**Determination of the share of P replaced by As at which InP (zinc blende) attains a target isotopically pure lattice thermal conductivity at 300 K**

The share of P replaced by As at which the isotopically pure lattice thermal conductivity at 300 K of InP (zinc blende) reaches 52 W/(m K), within 5 W/(m K), was sought by calculations at the PET-OMAD-S level with UPET. Calculations can be performed only at the following settings: 0, 25, 50, 75 and 100 %.

At 75 %, a value of 24 W/(m K) was obtained in the first run. The first value lies below the target. To establish which way to proceed, a second run was carried out at 50 %. The result was 36 W/(m K). The last two results, joined by a straight line, place the target at about 17 %. At 25 %, the nearest setting available, 40 W/(m K) was obtained. As the last step fell short in the correct direction, the next run was performed at 0 %. It gave 63 W/(m K). The target of 52 W/(m K) is bracketed by the results for 0 % and 25 %, two neighbouring settings, yet it is not met within the tolerance by either. Of the two, 0 % comes closest, with 63 W/(m K). If a straight line is drawn between the results, the target is reached at about 12 %.